The objective is an effective hole mass of 2.69 mₑ for Li3TaTe4O12 (P1), to within 0.01 mₑ, by adjusting the biaxial strain in the (001) plane. Each run is a PBE calculation in VASP. Only the following settings can be evaluated: -2.25, -1.5, -0.75 and 0 %.

An initial run is made at 0 % and gives 2.62 mₑ.

The first run, at the extreme setting, fell short of the target. The search is thus confined to one side, and the next run, at -1.5 %, gives 2.77 mₑ.

Using a linear estimate from the last two runs, the target lies at about -0.70 %. The nearest available setting, -0.75 %, gives 2.70 mₑ.

This satisfies the tolerance, and the search is concluded.